# Finding the strain along [1-100] under uniaxial stress at which BiSb3Te6 (R3m) reaches a target mean nearest-neighbour distance

The aim is the strain along [1-100] under uniaxial stress that brings the mean nearest-neighbour distance of BiSb3Te6 (R3m) to 3.052 Å, within 0.001 Å. Calculations with PBE+D3 in CP2K answer this. Computations were restricted to -3.6, -2.4, -1.2 and 0 %.

At -2.4 %, the first run yields 3.060 Å. The value so far is too high. Since stretching a crystal usually moves its atoms apart, the next setting is -3.6 %, which gives 3.051 Å. This is within tolerance of the target, and the search ends.